The question here is at which shear strain between [100] and [010] the minimum direct gap of GaAlSb2 (Cm) reaches 0.287 eV, within 0.010 eV. Calculations with PBE in VASP 6.6.1 answer it. Since the calculations can only be done at 0, +2.25, +4.5 and +6.75 %, the question really comes down to which of these settings gets closest.

A first run at 0 % gives 0.444 eV. Starting at an extreme setting has a useful consequence here: the value was too high, so every remaining candidate lies on the same side. The next run used +4.5 % and returned 0.313 eV. The direction was right and the step too small, so the next run goes further, to +6.75 %, with the result 0.245 eV. The search ends without a match. The target of 0.287 eV falls between the results for the neighbouring settings +4.5 % and +6.75 %, and both miss it by more than the tolerance. +4.5 % comes closest, with 0.313 eV. Interpolating linearly, the target would be reached at roughly +5.4 %.